This memo sets out a search for the pressure giving AlPt (P2_13) a volume per atom of 14.03 Å³ within 0.02 Å³, using PBEsol calculations in the unnamed plane-wave code. Only the settings 0, 1.5, 3 and 6 GPa are available for calculation.

At 0 GPa the result is 14.42 Å³.

The result stands too high, and pressure lowers the volume per atom. On that basis 1.5 GPa is chosen next and gives 14.32 Å³.

A straight line through the last two runs reaches the target at about 5.9 GPa. The nearest available setting is 6 GPa, which gives 14.03 Å³.

That is close enough to the target, and the search stops at this point.